Calculations with PBEsol in VASP are used to find the biaxial strain in the (001) plane at which the band gap of KTaO3 (cubic perovskite) comes to 2.087 eV, allowing a deviation of 0.003 eV. It should be understood that results can be obtained solely at -1.6, -0.8, 0, +0.8 and +1.6 %.

The first run, at 0 %, gives 2.081 eV.

Being too low, this value calls for a second run, since the direction of change cannot be inferred from one result. At +1.6 % the value is 1.988 eV.

Since the result departed further from the target, the setting is moved the other way, to −0.8 %, which yields 2.098 eV.

The search ends without a setting that satisfies the tolerance. The closest result, 2.081 eV, belongs to 0 %. The target of 2.087 eV lies between the results for −0.8 % and 0 %, and a straight line between them meets it at about −0.28 %.

The table below records each run in the sequence in which it was performed.

```
strain (%),band gap (eV)
0,2.081
1.6,1.988
-0.8,2.098
```